This section asks which thickness of a film with (110) faces gives CdTe (zinc blende) a band gap of 2.02 eV, within 0.01 eV. Each run is an HSE06@PBE calculation in GPAW. Before these calculations, all structures were relaxed with PBEsol. The choice is restricted to the settings 6.9, 9.2, 11.5 and 13.8 Å, since runs are possible at these values only.

The first run, at 6.9 Å, gives 2.22 eV. With the first run already at an end of the range and its value too high, there was just one direction left to go. Moving that way to 9.2 Å gave 2.14 eV. The last step went the right way but not far enough, so we continue to 11.5 Å. It gives 2.01 eV. The result falls within the tolerance, which completes the search in three runs.